Control of the mean nearest-neighbour distance of CaTiO3 (cubic perovskite) by the pressure

For CaTiO3 (cubic perovskite), we search for the pressure that gives a mean nearest-neighbour distance of 2.098 Å, within 0.001 Å, using PBE as implemented in CP2K 2026.2. We compute this quantity only at 0, 1.5, 3 and 6 GPa.

We start at 0 GPa and obtain 2.104 Å.

The value so far is too high. Since pressure usually brings the atoms closer together, the next run uses 1.5 GPa, which gives 2.099 Å.

We reach the target at 1.5 GPa, where the calculation gives 2.099 Å.